**Density of TiCoNiSi3 (R3m) as a function of biaxial strain in the (0001) plane**

This section determines the biaxial strain in the (0001) plane for which the density of TiCoNiSi3 (R3m) is 5.10 g/cm³ within 0.01 g/cm³. All runs use PBE in VASP. Runs are available at -2, -1, 0, +1 and +2 % and at no intermediate or further settings.

The first calculation is done at 0 % and gives 4.99 g/cm³.

So far the result is too low. From physics, stretching a crystal usually lowers its density. Accordingly, -2 % was run next, and it gave 5.10 g/cm³.

This meets the target within the tolerance. The search stops here, with two runs made in total.